We ask at which biaxial strain in the (11-20) plane the in-plane stress of La2O3 (P-3m1) reaches 2.94 GPa, within 0.30 GPa, and answer this with PET-OMat-S calculations in UPET 0.3.1. Runs are available at -2, -1, +1 and +2 % and at no other settings.

The first run, at -1 %, gives -1.41 GPa.

The value so far is too low. Since more stretching needs more tensile stress, the next run moved to +1 %, which gave 1.42 GPa.

Following a straight line through the two most recent runs, we expect the target around +2.1 %. At +2 %, the nearest available setting, we obtain 2.75 GPa.

That result lies within the tolerance, and no further runs were needed. The search took three runs in total.